# Mg2As2O7 (C2/m): share of O replaced by P needed for a chosen lattice parameter a

Goal: find the share of O replaced by P at which the lattice parameter a of Mg2As2O7 (C2/m) reaches 8.3490 Å, within 0.0900 Å. Calculations with PBE in VASP answer this. Calculations are available at 0, 4.76, 7.14 and 14.29 % and at no other settings.

A first calculation at 7.14 % yields 6.8962 Å.

The value is below the target. A single run says nothing about direction, so 4.76 % is tried as well and gives 6.8271 Å.

The last step went the wrong way, so the next run is at 14.29 %, on the other side. It gives 8.3727 Å.

The search ends with this run, as the result lies within the tolerance.

Between the runs, exactly 8.3490 Å corresponds to about 14.18 %.